Here I determine, with PBE+D3(BJ) calculations in Quantum ESPRESSO, the biaxial strain in the (0001) plane at which Bi2Te3 (R-3m) has a density of 8.02 g/cm³ within 0.01 g/cm³. I could only run the calculations at -2.25, -1.5, -0.75 and 0 %.

At 0 %, the first result is 7.96 g/cm³. Because stretching a crystal usually lowers its density and the current value is too low, the next setting to try is -0.75 %. It gives 8.01 g/cm³. With this, the search is done. The result is within the tolerance, and it took two runs.